### Determination of the strain along [010] under uniaxial stress that gives Sc2AlGaN4 (Imm2) a prescribed mean nearest-neighbour distance

For Sc2AlGaN4 (Imm2), the strain along [010] under uniaxial stress is sought at which the mean nearest-neighbour distance equals 2.0825 Å, within 0.0004 Å. Calculations with PBEsol, carried out in VASP 6.6.1, provide the answer. The available settings are restricted to 0, +0.5, +1 and +1.5 %, and no intermediate values can be computed.

Starting at +1.5 %, one obtains 2.0741 Å. The first run used a setting at one end of the available range, and its result was too low. Only settings on one side therefore remain, and the next run uses +0.5 %, which gives 2.0796 Å. Drawing a straight line through the two most recent results, one expects the target at roughly -0.03 %. At 0 %, the nearest setting to this, the value is 2.0825 Å. The result is thus close enough to the target, and the search is complete after three runs.